### Crystals of space group P4/mmm: locating a crystal by its maximum zone-centre phonon frequency without LO shift

Among 14 crystals of space group P4/mmm, I searched for a maximum zone-centre phonon frequency without LO shift of 745.3 cm⁻¹ within 20.0 cm⁻¹, running PBEsol in the unnamed code for one candidate at a time.

Known beforehand for each candidate is its mean atomic mass:

| candidate | mean atomic mass (u) |
|---|---|
| TiAlBi2O6 | 59 |
| ZrSiN2 | 37 |
| Mg2HfNbO6 | 42 |
| KSrTi2O6 | 32 |
| Ta5W4Mo | 174 |
| CuAu | 130 |
| Nb2CuRu | 88 |
| Al3Ni2Ag | 51 |
| GaAlSb2 | 85 |
| In4AgAu | 127 |
| Al5Co4Pt | 57 |
| TaMo2 | 124 |
| Al7Sn | 38 |
| SrCaSbI | 94 |

For crystals of space group P4/mmm, previous results show a trend: higher mean atomic mass, mostly lower maximum zone-centre phonon frequency without LO shift. The choice of candidates follows it. ZrSiN2 first: 538.5 cm⁻¹. Too low, so next a crystal with a lower mean atomic mass: KSrTi2O6 (32 u), which gives 729.8 cm⁻¹. This crystal meets the target within the tolerance. Total: two runs.